The question here is at which pressure the volume per atom of ScTaO4 (Cmc2_1) reaches 12.863 Å³, within 0.060 Å³, and we answer it with PBE calculations in CP2K 2026.2. Keep in mind, though, that runs are possible at 0, 3, 6 and 12 GPa and nowhere in between.

First we try 6 GPa. That gives 12.193 Å³. The value so far is too low, and since pressure lowers the volume per atom, the next setting to try is 0 GPa, which gives 12.871 Å³.

This lands close enough to 12.863 Å³, so we are done after two runs. For exactly 12.863 Å³, interpolation between the runs gives about 0.07 GPa.